At which biaxial strain in the (0001) plane does the Fermi velocity of VN (wurtzite) reach 2.454 ×10⁵ m/s, within 0.003 ×10⁵ m/s? Calculations with SCAN in VASP answer this. Runs are possible at 0, +0.5, +1 and +1.5 % and at no other setting.

The search begins with a run at 0 %, which gives 2.334 ×10⁵ m/s. Next comes +1 %, which gives 2.448 ×10⁵ m/s. It is chosen because the first run, made at the extreme setting, gave a value that was too low, so only settings on the opposite side are left to try. We are moving the right way but have not arrived yet, so we continue to +1.5 %. The result is 2.456 ×10⁵ m/s. The search is therefore complete after three runs, with the result within the tolerance.